To find which of 9 crystals of four elements reaches a band gap of 2.04 eV (within 0.05 eV), I ran MN15 in VASP on one candidate after another.

Here is the volume per atom for each candidate, taken from earlier calculations:

```
candidate              volume per atom (Å³)
LiAlCd2Se4 (I-42m)                   25.688
InAgTeSe (I2_12_12_1)                30.375
Ga2Cu2Te3S (C2)                      24.973
Cu2HgGeTe4 (I-42m)                   28.481
AlCd2AuSe4 (I-42m)                   26.127
AlCd2AgSe4 (I-42m)                   26.343
ZnCu2GeTe4 (I-42m)                   27.303
CdCu2GeTe4 (I-42m)                   28.526
MgCu2GeTe4 (I-42m)                   28.475
```

Among crystals of four elements, a larger volume per atom has mostly gone with a smaller band gap in earlier results. I relied on that when picking candidates. For AlCd2AgSe4, my first candidate, the band gap is 3.08 eV. This is too high, so a crystal with a larger volume per atom is next: CdCu2GeTe4, with 28.526 Å³. It gives 2.01 eV. This crystal is the one I was searching for.